Using HSE06@PBE in GPAW, we calculate the ionisation energy of 10 films that contain gallium one by one until a value of 5.7 eV, within 0.1 eV, is found. The geometries were taken from a preceding relaxation with LDA. The band gap of each candidate is known from earlier calculations and is listed in the following table.

| candidate | crystal structure | film | band gap (eV) |
|---|---|---|---|
| RbGaBrF3(100) | – | 7 Å, Br at the surface | 5.5 |
| AlGa3O6(100) | – | 12 Å, Al at the surface | 4.6 |
| GaIn2P3(100) | Imm2 | 8.0 Å | 2.0 |
| GaAs(10-10) | wurtzite | 3.4 Å | 2.5 |
| AlGaO3(11-20) | R3c | 9.7 Å | 4.1 |
| Al2GaInO6(10-10) | P-3m1 | 10.9 Å | 3.4 |
| Al2Ga3P5(010) | Cm | 7.7 Å | 2.0 |
| GaSb(110) | zinc blende | 17.1 Å | 1.0 |
| GaAlP2(11-20) | P3m1 | 9.6 Å | 2.4 |
| Ga2AsP(11-20) | R3m | 5.8 Å | 0.8 |

The choice of the next candidate follows a tendency seen in earlier results for films that contain gallium, where a larger band gap mostly goes with a higher ionisation energy.

The first candidate is Al2GaInO6(10-10), with an ionisation energy of 7.1 eV. Since the result is too high, the next candidate should have a smaller band gap. We choose GaIn2P3(100), with 2.0 eV, and obtain 5.7 eV. The search thus ends with this crystal, which meets the target within the tolerance.